## Tuning the uniaxial stress of WSiGe (P3_212) by strain along [0001] under uniaxial stress

Target: uniaxial stress of 2.03 GPa for WSiGe (P3_212), within 0.40 GPa. Setting to vary: strain along [0001] under uniaxial stress. Calculations with MACE-MPA-0 in MACE 0.3.16. The available settings are -1.5, -0.75, +0.75 and +1.5 %. Nothing in between can be run.

First run at +1.5 %: 3.92 GPa.
So far the value is too high. We know that more stretching needs more tensile stress. That points to +0.75 %, which gives 2.03 GPa.
The result is within the tolerance. The search is finished after two runs.